This search covers 10 crystals of space group P3m1. The goal is a minimum direct gap of 2.6 eV within 0.1 eV, and we calculate candidates one at a time using PBE0@PBE in GPAW 26.7.0. For the structures, we relied on a prior relaxation with PBEsol. Below is the mean atomic mass for all candidates, known before the search starts.

```
candidate    mean atomic mass (u)
Zn3TeSeS                    72.46
CaZnO2                      34.36
Mg2Zn4Te3S3                 65.76
Zn3HgS4                     65.62
GaIn2P3                     65.38
AlGaB2N4                    21.79
MgZn5Se6                    68.75
AlAgS2                      49.74
Be2CdHgS4                   57.41
Zn3TeSe2                    80.28
```

In earlier results for crystals of space group P3m1, the ones whose mean atomic mass is higher mostly have a minimum direct gap that is smaller, so the mean atomic mass is a useful guide here.

First up is AlAgS2, with a minimum direct gap of 3.7 eV. Being too high, this points towards a higher mean atomic mass. The candidate GaIn2P3, with a mean atomic mass of 65.38 u, gives 2.0 eV. From a straight line through the last two results, the target lies at a mean atomic mass of about 59.86 u. The best match left is Be2CdHgS4, with 57.41 u, and it gives 2.6 eV. This crystal meets the requirement, which finishes the search after three runs.